Which share of F replaced by Br brings the mean nearest-neighbour distance of NaF (rock salt) to 2.34 Å? We accept results within 0.03 Å. Each run is done with GPAW at the PBE level. Runs are only possible at 0, 25, 50, 75 and 100 %.

Run 1 is at 50 % and gives 2.76 Å. The result lies above the target. A second run at 75 % should show the direction. It gives 2.91 Å. That step moved away from the target. Going the other way, we try 0 %. This gives 2.35 Å. That is within the tolerance of the target. The search ends here.